For LiPtRhBi (F-43m), the task is to tune the pressure until the lattice parameter a is 6.342 Å, within 0.007 Å. Each setting is calculated with PBEsol in GPAW. We can run the calculation at 0, 3, 6 and 9 GPa, but not at settings between these values.

A first run at 0 GPa yields 6.393 Å. Our current value was too high. Physics helps here: pressure usually shortens the lattice parameters. That fixes the side of the next setting, 6 GPa, and the run there gave 6.300 Å.

Drawing a straight line through the last two results puts the target at roughly 3.3 GPa. The next run was therefore at 3 GPa, the nearest available setting, and gives 6.344 Å. The value is within the tolerance, and we stopped the search at this point, after three runs in total.